## Locating a crystal of required shear modulus among crystals that contain sulfur

Which of 9 crystals that contain sulfur has a shear modulus of 21.3 GPa, within 0.9 GPa? The shear modulus is calculated with PBE+D3(BJ) in the unnamed code, one candidate at a time.

The table below gives the volume per atom of every candidate, taken from earlier calculations.

| candidate | structure | volume per atom (Å³) |
|---|---|---|
| TaSn2SeS5 | Cm | 22.9 |
| ReMo3S8 | P-6m2 | 17.2 |
| Al4Se3S | P3m1 | 23.8 |
| Ti2Se3S | P3m1 | 19.9 |
| Zr3Se4S2 | C2/m | 23.6 |
| ZrSeS | P-3m1 | 23.0 |
| WMoS4 | P-6m2 | 17.4 |
| SiSeS | P3m1 | 19.3 |
| ZrSnS4 | P2/m | 22.3 |

For crystals that contain sulfur, earlier results suggest that a larger volume per atom usually comes with a lower shear modulus, so the choice follows that trend.

1. First, Ti2Se3S is calculated, with a shear modulus of 31.6 GPa.
2. A candidate with a larger volume per atom should bring the value down. The next one is TaSn2SeS5, whose volume per atom is 22.9 Å³, and it gives 20.3 GPa.
3. A straight line through the last two results puts the target at a volume per atom of about 22.6 Å³. Of the remaining candidates, ZrSnS4 comes nearest (22.3 Å³) and gives 21.6 GPa.

This crystal is the one sought, and the search ends.